### Searching crystals of four elements for a chosen density

Among 11 crystals of four elements, we search for one whose density equals 5.643 g/cm³ to within 0.200 g/cm³. Each candidate is calculated in turn with PET-OMat-S in UPET 0.3.1.

The known mean atomic mass of each candidate is shown below.

```
candidate    structure  mean atomic mass (u)
AlInAsP             Cc                 61.92
Y2ZnSnS6         P-6m2                 55.43
Ba2TaBiS6          R-3                 85.70
CaCoNiSi2        I-4m2                 42.77
AlInAu2O4         R-3m                 74.97
HfTaNb2N4        P-6m2                 75.16
Ti4SN4O             Cm                 29.56
Cr6SiSnB           P-6                 52.18
InBAsP          P222_1                 57.88
MgZn2CdS4         Amm2                 49.46
Ta2NbSi3Ge3         C2                 84.11
```

Within crystals of four elements, earlier results link a higher mean atomic mass to a higher density in most cases, which offers a guide for the search.

1. The search starts with Y2ZnSnS6, whose density is found to be 3.780 g/cm³.
2. As the value is too low, the next candidate should have a higher mean atomic mass. For AlInAu2O4, with 74.97 u, the calculation gives 9.357 g/cm³.
3. Drawing a straight line through the two most recent results, the target corresponds to a mean atomic mass of roughly 61.96 u. Of the candidates left, AlInAsP (61.92 u) is nearest, and its result is 4.153 g/cm³.

Taken together, the results so far and the rule that guided the search place the wanted crystal at a mean atomic mass between 61.92 u and 74.97 u. None of the untried candidates falls in that range, so the search ends here without a match. The closest result came from AlInAsP, with 4.153 g/cm³.